We look among 13 crystals that contain sulfur for one with a minimum direct gap of 1.06 eV, within 0.08 eV. The candidates are calculated one after the other with rSCAN, using VASP. All structures had first been relaxed with PBEsol, and the calculations were then done on them.

The mean atomic mass is already known for every candidate and is listed in the table below.

| candidate | mean atomic mass (u) |
|---|---|
| GaBSO2 (Ima2) | 28.9 |
| ZnHgSeS (P3m1) | 94.3 |
| AgBi2S3Br (P2_1/m) | 100.3 |
| TlBiS2 (R-3m) | 119.4 |
| GeSnTeS (R3m) | 87.8 |
| Zn5Se2S3 (R3m) | 58.1 |
| Cd2SeS (R3m) | 84.0 |
| Zn3Cd2S5 (R3m) | 58.1 |
| ZnCdSeS (R3m) | 72.2 |
| Cd2Sn2SeS3 (Pm) | 79.7 |
| SnSeS (R3m) | 76.6 |
| Cd4TeSe2S (Pm) | 95.9 |
| HfTiPb2S6 (Amm2) | 83.3 |

The choice is guided by earlier results for crystals that contain sulfur, in which those with a higher mean atomic mass mostly have a smaller minimum direct gap. We start with Cd4TeSe2S. Its minimum direct gap is 0.89 eV. As the result lies below the target, the next choice is GeSnTeS, with a lower mean atomic mass of 87.8 u. It gives 0.27 eV. The result for GeSnTeS moved away from the target, against the rule of thumb, so mean atomic mass is not all that counts. The search goes on. Since the value falls short of the target, the next candidate should have a lower mean atomic mass. This is Zn5Se2S3, at 58.1 u, which yields 2.16 eV. From the last two results, a straight line suggests a mean atomic mass of about 75.4 u. The remaining candidate closest to this is SnSeS (76.6 u), giving 0.89 eV. Assuming a straight line through the last two results gives an estimated mean atomic mass of 74.1 u. Of the candidates still open, ZnCdSeS, with 72.2 u, is closest. It gives 1.11 eV. This is the crystal that was sought, so the search stops after five runs.